**Determination of the pressure that gave Al4Te2SeS (P3m1) the wanted band gap**

At which pressure does the band gap of Al4Te2SeS (P3m1) come to 1.226 eV, within 0.010 eV? r2SCAN calculations in VASP 6.6.1 were used to find out. Structural relaxation had been done separately, with PBE+D3(BJ). Only the settings 0, 0.5, 1 and 2 GPa were available for runs.

The first run, at 0.5 GPa, gave 1.153 eV. The first value was below the target. A probe at 0 GPa was made next and yielded 1.222 eV. This was within the tolerance, and the search ended after two runs.